Using VASP with r2SCAN, candidates from 11 crystals of space group I-42m are calculated one by one until one has a minimum direct gap of 0.907 eV within 0.100 eV. Each candidate's volume per atom, known from earlier calculations, is shown in the table.

```
candidate   volume per atom (Å³)
Li2AgPSe4                 23.170
BaZrAl2O6                 10.724
Ga4SbAs2P                 23.484
NiSi3P4                   17.262
BaSrZr2O6                 14.415
Al4CSN2                   12.579
NbCu3Se4                  21.793
ZnBeSi2As4                20.099
BaCaHf2O6                 13.624
CdAg2SiTe4                31.529
In4As3P                   27.779
```

Among crystals of space group I-42m, earlier results show that a larger volume per atom mostly goes with a smaller minimum direct gap, and the choice follows this. A first calculation, for BaSrZr2O6, returns 4.050 eV. Since the result exceeds the target, CdAg2SiTe4 follows, with a larger volume per atom of 31.529 Å³, and yields 0.625 eV. Linear estimate: a volume per atom near 30.120 Å³. The closest remaining candidate is In4As3P at 27.779 Å³, which yields 0.311 eV. This time the rule fails: In4As3P moves away from the target, so more than volume per atom is at play. The search proceeds. With the value too low, Ga4SbAs2P is tried next for its smaller volume per atom of 23.484 Å³. Result: 0.901 eV. This crystal is the one sought, matching 0.907 eV. The search ends after four runs.